# Worked example: searching crystals of space group F-43m that contain oxygen for a given density

Using GPAW and PBEsol, the density of 13 crystals of space group F-43m that contain oxygen is calculated candidate by candidate until one reaches 2.248 g/cm³ within 0.100 g/cm³. Already available for each candidate is its mean atomic mass, as listed here.

```
candidate,mean atomic mass (u)
BaSrZrPbO6,61.9
SiSn6O8,57.9
KLaHfPbO6,66.0
BaSeO4,46.7
Zn8SeS6O,50.6
NaLaHfTiO6,48.4
SrCaZrTiO6,36.3
BaFePbBiO6,70.5
BaSrMnWO6,56.0
KLaZrHfO6,54.4
KClO4,23.1
KSrHfBiO6,61.0
MgAl4CdO8,26.6
```

To guide the choice, we use a trend from earlier results for crystals of space group F-43m that contain oxygen: those with a higher mean atomic mass mostly have a higher density.

For NaLaHfTiO6, the first candidate, the result is 6.410 g/cm³. Too high, then. Next is KClO4, whose mean atomic mass of 23.1 u is lower, and it yields 2.179 g/cm³. With this crystal the search ends after two runs.